Tuning the volume per atom of ZnCu2GeTe4 (I-4) by strain along [001] under uniaxial stress

The target is a volume per atom of 27.23 Å³ for ZnCu2GeTe4 (I-4), with a tolerance of 0.01 Å³. We vary the strain along [001] under uniaxial stress and compute each setting with r2SCAN in VASP. Runs are possible only at 0, +0.5, +1 and +1.5 %, and the search therefore stays within this set.

Starting at +1.5 %, we find 27.30 Å³.

So far the value is too high. We know that stretching a crystal usually gives it more volume. The next run therefore uses +1 % and returns 27.26 Å³.

A linear estimate from the last two runs places the target near +0.62 %. We run at +0.5 %, the closest setting available, and obtain 27.22 Å³.

With this result inside the tolerance around the target of 27.23 Å³, the search concludes after three runs.